### Selecting one of the crystals of space group P4/mmm that contain oxygen by its density

Calculations with PBE in SIESTA search 17 crystals of space group P4/mmm that contain oxygen for a density of 4.315 g/cm³, within 0.200 g/cm³. One candidate is calculated at a time. The table lists the candidates with their known mean atomic mass.

| candidate | mean atomic mass (u) |
|---|---|
| SrZnO2 | 46 |
| AlRuBi2O6 | 64 |
| SrCaTi2O6 | 32 |
| Ca2Cd2SO3 | 48 |
| Ba2SnPbO6 | 70 |
| La2YAlO6 | 49 |
| CaZr2PbO6 | 53 |
| Sr2Fe2O5 | 41 |
| Ba2MnCrO6 | 48 |
| Sr2IrSnO6 | 58 |
| TaNbO4F2 | 47 |
| SrCaO2 | 40 |
| Zn2Cd2SO3 | 54 |
| SrRuO3 | 47 |
| Ba2MnFeO6 | 48 |
| CaCdO2 | 46 |
| ZrRuPb2O6 | 70 |

Earlier results for crystals of space group P4/mmm that contain oxygen suggest a rule. A higher mean atomic mass mostly comes with a higher density. Candidates were chosen with this in mind.

SrZnO2 is calculated first. Its density comes out as 5.342 g/cm³.

This is too high. A crystal with a lower mean atomic mass is next. This is Sr2Fe2O5, with a mean atomic mass of 41 u. It gives 5.258 g/cm³.

The value is too high. The search moves to a lower mean atomic mass. SrCaTi2O6, with 32 u, gives 4.417 g/cm³.

This crystal is the one sought. The search needed three runs in total.